Adjusting the pressure to obtain the required lattice parameter a in NbSi2C3 (P3m1)

Using Quantum ESPRESSO 7.5 with PBEsol, a series of runs is made to locate the pressure at which the lattice parameter a of NbSi2C3 (P3m1) matches 3.1309 Å to within 0.0020 Å. The set of permitted settings is limited to 0, 3, 6 and 9 GPa, and any run must use one of these.

At 0 GPa, the starting point, the result is 3.1467 Å. It is known that pressure usually shortens the lattice parameters. With the present value too high, the search therefore moves to 6 GPa, which returns 3.1151 Å. On a linear estimate from the two most recent runs, the target lies near 3.0 GPa. A run at 3 GPa, the nearest available setting, gives 3.1305 Å. The result is within tolerance, which concludes the search.